**Ti4CN (I-4m2): strain normal to the plane against biaxial strain in the (001) plane**

The biaxial strain in the (001) plane is sought at which Ti4CN (I-4m2) has a strain normal to the plane of 0.3 %, with a tolerance of 0.1 %. Calculations with PBEsol in Quantum ESPRESSO 7.5 decide the question. Only the settings -1, -0.5, +0.5 and +1 % can be computed.

At +1 % the calculation yields -0.6 %. It is known that a crystal that is stretched in a plane usually gets thinner across it. With the present value too low, the next run uses +0.5 % and gives -0.3 %. A straight line through the two most recent runs puts the target at roughly -0.50 %. The next run uses -0.5 %, the closest possible setting, and yields 0.3 %. The deviation from 0.3 % is within the tolerance. The search is complete after three runs.